## Biaxial strain in the (0001) plane as a route to a target density in GaInSb2 (P3m1)

For GaInSb2 (P3m1), we seek the biaxial strain in the (0001) plane at which the density comes to 5.586 g/cm³ within 0.020 g/cm³, using PBEsol calculations in GPAW 26.7.0. Calculations are available only at -2, -1, 0, +1 and +2 %, so the answer must be chosen from these settings.

Starting at +2 % gives 5.506 g/cm³.
It is known that stretching a crystal usually lowers its density. The present value is too low, so the search moves to +1 % and obtains 5.582 g/cm³.
This meets the target of 5.586 g/cm³ within the tolerance, and no further runs are needed.